Adjusting shear strain between [001] and [110] to obtain a given mean nearest-neighbour distance for SiGe9 (I-4m2)

Aim: the shear strain between [001] and [110] that brings the mean nearest-neighbour distance of SiGe9 (I-4m2) to 2.4139 Å, within 0.0008 Å. Method: LDA in VASP. I can run the calculations only at the following settings: 0, +1.12, +2.25 and +3.38 %.

I begin with a run at +1.12 % and obtain 2.4162 Å. The result exceeds the target. To see which way to move, I make a second run at +2.25 %, which gives 2.4120 Å. I stop here with no setting inside the tolerance. The results for the adjacent settings +1.12 % and +2.25 % lie on either side of 2.4139 Å. Of these, +2.25 % comes closer, at 2.4120 Å. Interpolating linearly between them, I would expect the target at about +1.7 %.